### Finding a set transverse speed of sound among crystals that contain aluminium

This entry searches 11 crystals that contain aluminium for one with a transverse speed of sound of 3.85 km/s, within 0.07 km/s. Candidates are calculated one by one with PET-MAD-S 1.6 in UPET 0.3.1. The table below gives the volume per atom of every candidate. These values come from earlier calculations.

| candidate | structure | volume per atom (Å³) |
|---|---|---|
| Al3SbAsP | Imm2 | 24.133 |
| ScAl2GaN4 | P3m1 | 11.621 |
| Al4As3P | P-4m2 | 22.307 |
| Al3GaSb2As2 | Pm | 26.048 |
| AlGaBi2 | P-4m2 | 32.253 |
| Al7AsP6 | Cm | 20.844 |
| Al5B2As5P2 | R3m | 19.634 |
| Al2GaInSbAsP2 | Pm | 24.446 |
| Al2GaBN4 | Fmm2 | 9.408 |
| LiAl | Fd-3m | 15.894 |
| TiAl6W | P4/mmm | 15.112 |

For crystals that contain aluminium, earlier results indicate that the transverse speed of sound is mostly lower where the volume per atom is larger. The search uses this to decide which candidate to try.

The first candidate is Al3SbAsP. Its transverse speed of sound is 3.22 km/s.

Too low, so the search moves to a smaller volume per atom. Al5B2As5P2 has 19.634 Å³ and gives 3.82 km/s.

That matches 3.85 km/s. Search done after two runs.